Calculations with PBE+D3(BJ) in VASP 6.6.1 were used to find the number of layers at which MoSe2 (P6_3/mmc) has a band gap of 0.842 eV, within 0.030 eV. The calculations are limited to 1, 2, 3 and 4 layers.

The initial run at 2 layers resulted in 1.096 eV. The value was too high, but one run cannot show the direction. We therefore ran a second calculation at 1 layer and obtained 1.557 eV. The last change moved away from the target. We therefore turned to 3 layers, on the other side, and obtained 0.925 eV. The last change moved toward the target but fell short. A run further on, at 4 layers, gave 0.851 eV. This lies within the tolerance of the target value. No further runs are needed.